Among 12 crystals that contain carbon, one with a bulk modulus of 263.27 GPa within 7.00 GPa is searched for. Each candidate is calculated in turn with PBEsol using VASP 6.6.1.

Values of formation energy already calculated for the candidates are collected in the following table.

| candidate | formation energy (eV/atom) |
|---|---|
| NbVCN (P-6m2) | -0.77 |
| SnC (zinc blende) | 0.75 |
| Ta6CN2 (P-31m) | -0.92 |
| Hf2TaC3 (I4/mmm) | -0.94 |
| Hf2PC (P-3m1) | -0.99 |
| ZrTa2C3 (Immm) | -0.78 |
| Ge3C5 (P-43m) | 0.66 |
| Hf4CN3 (Pm-3m) | -1.79 |
| KTeCN (Pbcm) | -0.14 |
| SiSn2C3 (Cmc2_1) | 0.43 |
| Ti3TaC2 (P6_3/mmc) | -0.62 |
| Hf2TiC3 (Immm) | -0.95 |

In choosing among the candidates, use is made of the observation that, for crystals that contain carbon, a higher formation energy mostly goes with a lower bulk modulus.

1. For Hf2TaC3, the first candidate, the bulk modulus comes out as 285.10 GPa.
2. This is too high, so a crystal with a higher formation energy is taken next: NbVCN, with -0.77 eV/atom. It gives 264.35 GPa.

With two runs made in total, this crystal is identified as the one sought.